Calculations with PBEsol in GPAW are used to find the pressure at which Y2MgO4 (I4/mmm) has a density of 5.623 g/cm³, to within 0.010 g/cm³. The choice is limited to 0, 2, 4 and 8 GPa, because runs were possible only at these settings.

Starting at 0 GPa gives a value of 5.369 g/cm³.

Up to this point the value was too low. It is known that pressure raises the density, so the search moved to 2 GPa and obtained 5.436 g/cm³.

A linear estimate from the last two runs puts the target at about 7.6 GPa, so the next run is at 8 GPa, the nearest setting available. It gives 5.622 g/cm³.

This meets the target within the tolerance, which ended the search.